This search asks which strain along [110] under uniaxial stress gives ScSe (rock salt) a volume per atom of 20.540 Å³, within 0.005 Å³. The calculations are done with SevenNet-l3i5 in SevenNet. Runs can be done at -0.75, 0, +0.75 and +1.5 %, but not at any setting in between or beyond.

We start at 0 % and get 20.575 Å³. So far the value is too high. Since stretching a crystal usually gives it more volume, the next setting to try is −0.75 %, which gives 20.543 Å³. This lies within the tolerance, and we stop here after two runs.